Calculations with PBEsol in VASP are used to find out at which biaxial strain in the (001) plane the volume per atom of Gd2O3 (C2/m) equals 13.70 Å³, within 0.03 Å³. Only the following settings are available for runs: -3.6, -2.4, -1.2 and 0 %.

The first run, at 0 %, gives 14.15 Å³. The value so far is too high. Since stretching a crystal usually gives it more volume, the next setting should be -1.2 %. The run at -1.2 % gives 13.93 Å³.

Drawing a straight line through the last two results, we expect the target near -2.5 %. We run at -2.4 %, the closest setting available, and obtain 13.70 Å³. That is within the tolerance, and the search is complete.

Here is the full list of runs from this exercise, kept in the order of calculation.

```
strain (%)  volume per atom (Å³)
0                          14.15
-1.2                       13.93
-2.4                       13.70
```